The thickness of a film with (10-10) faces is sought at which Cs2ZrF6 (P-3m1) has a band gap of 6.847 eV, within 0.006 eV, using calculations with LDA in CP2K 2026.2. Calculations are available only at 5.4, 10.7, 16.1 and 21.4 Å.

At 16.1 Å, the first run yields 6.834 eV.

Since the value is too low and one run leaves the direction open, the next run is at 21.4 Å, giving 6.848 eV. This lies within the tolerance, and the search ends after two runs.